### Finding the biaxial strain in the (0001) plane that gives MgSiAs2 (R-3m) its target mean nearest-neighbour distance

The question for MgSiAs2 (R-3m) is at which biaxial strain in the (0001) plane its mean nearest-neighbour distance reaches 2.6549 Å, within 0.0020 Å. We are answering it with PBE calculations in SIESTA. Only 0, +1, +2 and +3 % are open to us as settings for the runs.

We started at 0 % and got 2.6424 Å. So far the result is too low. Since stretching a crystal usually moves its atoms apart, we moved to +2 % next, and that gave 2.6646 Å.

Following a straight line through the last two runs, the target should be near +1.1 %. At +1 %, the nearest setting available, we get 2.6537 Å. That is within the tolerance, so the search ends here after three runs.

Below is the complete list of runs, kept in the order they were made.

| strain (%) | mean nearest-neighbour distance (Å) |
|---|---|
| 0 | 2.6424 |
| 2 | 2.6646 |
| 1 | 2.6537 |